Among 10 crystals of three elements, one with a band gap of 3.2 eV (within 0.1 eV) is sought. Candidates are calculated one after the other with WC in Quantum ESPRESSO. All structures were relaxed with PBEsol before these calculations were carried out. The mean atomic mass is already known for every candidate and is listed below.

<table>
<tr><th>candidate</th><th>structure</th><th>mean atomic mass (u)</th></tr>
<tr><td>LiInO</td><td>P4/mmm</td><td>46</td></tr>
<tr><td>Fe2CoPt</td><td>Cmmm</td><td>91</td></tr>
<tr><td>LiMg3Au2</td><td>P-3m1</td><td>79</td></tr>
<tr><td>LiBiO3</td><td>R-3c</td><td>53</td></tr>
<tr><td>ZrCoBi</td><td>half-Heusler</td><td>120</td></tr>
<tr><td>MgZnO2</td><td>P3m1</td><td>30</td></tr>
<tr><td>Sc2SO2</td><td>I4/mmm</td><td>31</td></tr>
<tr><td>ScAlN2</td><td>P3m1</td><td>25</td></tr>
<tr><td>Fe3Co4Ni</td><td>P-6m2</td><td>58</td></tr>
<tr><td>HfTiO4</td><td>C2/m</td><td>48</td></tr>
</table>

The choice was guided by a trend seen in earlier results for crystals of three elements: a higher mean atomic mass mostly comes with a smaller band gap.

For Fe2CoPt, taken as the first candidate, 0.0 eV is obtained.

The value is too low. A candidate with a lower mean atomic mass, ScAlN2 at 25 u, was calculated next and yields 3.2 eV.

This crystal meets the tolerance and is the one that was looked for.